We are looking among 12 crystals that contain nitrogen for one with a maximum zone-centre phonon frequency without LO shift of 640.9 cm⁻¹, give or take 8.0 cm⁻¹. Candidates are calculated one by one with PBEsol in the unnamed plane-wave code.

For each candidate, the bulk modulus from earlier calculations is listed below.

```
candidate  structure  bulk modulus (GPa)
Nb2WCN2         P3m1                 353
Zr2RuN      P6_3/mmc                 205
ZrTi3N2         Amm2                 208
ZrHfN2           R3m                 198
Ag5S4NCl2       Amm2                  63
WMoN2           P3m1                 301
ZrHfV2N4      P4/mmm                 257
ZrTiNb2N4      I-4m2                 307
Ti3C2N         P-3m1                 279
Ga6AsN5         P31m                 155
HfNbMo2N4       P3m1                 331
Ti2VMoN2        Imm2                 213
```

Within crystals that contain nitrogen, the maximum zone-centre phonon frequency without LO shift is mostly higher when the bulk modulus is higher, based on earlier results. We lean on that here.

1. We start with Ti2VMoN2. Its maximum zone-centre phonon frequency without LO shift is 682.1 cm⁻¹.
2. Too high. Next is Ga6AsN5, whose bulk modulus is lower at 155 GPa, and it gives 641.3 cm⁻¹.

That matches the target of 640.9 cm⁻¹, and the search ends with this crystal.